Which of 10 crystals of space group Cc has a band gap of 1.3 eV, within 0.2 eV? Candidates were calculated one at a time using PBEsol in Quantum ESPRESSO. Previously calculated mean nearest-neighbour distances of the candidates are listed below.

| candidate | mean nearest-neighbour distance (Å) |
|---|---|
| SiGeSb2O | 2.079 |
| TiMoN2 | 2.128 |
| SiSe2 | 2.290 |
| LaScBe2O5 | 1.738 |
| TaNbP2 | 2.514 |
| Ga2S3 | 2.248 |
| LiAgCO3 | 1.553 |
| SiO2 | 1.616 |
| TiAl2WSn2 | 2.699 |
| SiS2 | 2.136 |

Among crystals of space group Cc, earlier data showed mean nearest-neighbour distance and band gap mostly moving in opposite directions: a larger mean nearest-neighbour distance usually meant a smaller band gap. Candidates were picked accordingly.

1. A first calculation for SiGeSb2O returned 0.0 eV.
2. With the result too low, the search moved to a smaller mean nearest-neighbour distance: SiO2 (1.616 Å), which gave 5.6 eV.
3. Too high. The next candidate, LaScBe2O5, had a larger mean nearest-neighbour distance (1.738 Å) and gave 4.3 eV.

The search ended without a match. Based on the results so far and the rule that guided the search, the wanted crystal was expected to have a mean nearest-neighbour distance between 1.738 Å and 2.079 Å, but none of the untried candidates fell in that range. The closest result was that of SiGeSb2O, at 0.0 eV.